Among 13 crystals that contain germanium, which one has a bulk modulus of 141.5 GPa? The tolerance is 4.0 GPa. Candidates are calculated one after another with PET-OMAD-S in UPET.

The table below gives the volume per atom of each candidate, taken from earlier calculations.

\begin{tabular}{lr}
\hline
candidate & volume per atom (Å³) \\
\hline
TaNbSiGe (Pmm2) & 16.138 \\
CdGeO3 (R-3) & 11.372 \\
GeSn2Pb5 (Pmm2) & 37.070 \\
GeS (rock salt) & 19.038 \\
Si4Ge5Sn (I-4m2) & 22.521 \\
Ti2Pd3MoGe3 (Amm2) & 15.101 \\
Si3GeSnC3 (P3m1) & 13.911 \\
CdGeP2 (I-42d) & 22.124 \\
Hf4Ni4Ge3Sn (P-43m) & 16.759 \\
Si9GeSnC (Cm) & 19.308 \\
TaW2Si3Ge3 (Cm) & 14.465 \\
SiGe2 (fluorite) & 19.066 \\
TiNbGe4 (F222) & 15.689 \\
\hline
\end{tabular}

Earlier results indicate a rule for crystals that contain germanium. Those with a larger volume per atom mostly show a lower bulk modulus. The search relies on this rule.

First, CdGeO3 is calculated. The result is 163.3 GPa.

This is too high. A crystal with a larger volume per atom is next: Si3GeSnC3, with 13.911 Å³. It gives 138.3 GPa.

This is the crystal that was looked for. No further candidates need to be checked.